Selection from crystals of four elements by minimum direct gap

Among 10 crystals of four elements, one with a minimum direct gap of 5.7 eV, within 0.2 eV, was to be found. Candidates were calculated one at a time with HSE06@PBE in GPAW. All structures used here had first been relaxed with PBEsol. Known values of the mean atomic mass for all candidates are listed below.

\begin{tabular}{lrr}
\hline
candidate & structure & mean atomic mass (u) \\
\hline
CsNaSeO4 & P-3m1 & 42.70 \\
Li2SnPbI6 & P4/mmm & 110.12 \\
LiGa2AgS4 & I-42m & 47.81 \\
NaLaMoO5 & P4/nmm & 42.23 \\
CaZnTeSe & P3m1 & 78.01 \\
Cs2Sn2I3Br3 & Cmmm & 112.37 \\
SrBiSbO6 & P312 & 57.15 \\
Li6HS2Cl & C2 & 14.22 \\
BaSrI2F2 & P2\_1/m & 86.12 \\
HfCdSi2O7 & C2 & 41.73 \\
\hline
\end{tabular}

For crystals of four elements, a higher mean atomic mass has been found in earlier results to go mostly with a smaller minimum direct gap. The choice was guided by this. The first candidate taken was BaSrI2F2, and its minimum direct gap came out as 5.1 eV. Too low, so the search moved to a lower mean atomic mass, choosing CaZnTeSe at 78.01 u. It gave 2.3 eV. The rule of thumb did not hold for CaZnTeSe: its result lies further from the target. So more than the mean atomic mass counts, and further candidates were calculated. To bring the result up, HfCdSi2O7 was taken next, as its mean atomic mass of 41.73 u is lower. It gave 5.6 eV. With this value the target of 5.7 eV is reached within the tolerance, and this crystal was taken as the answer after three runs.